For PbPS3 (single layer) I look for the biaxial strain in its plane at which the electron affinity comes to 4.46 eV, within 0.02 eV, using PBE calculations in VASP. My calculations are limited to the following settings: 0, +1, +2 and +4 %.

My first calculation is at 0 %. It gives 4.03 eV. My first run used a setting at one end of the range, and the value came out too low. That leaves settings on one side only, so I try +2 % next, which gives 4.23 eV. From a straight line through the two latest points I estimate about +4.3 %. So I run at +4 %, the nearest setting available, and find 4.47 eV. The result lies within the tolerance of the target, so I am done after three runs.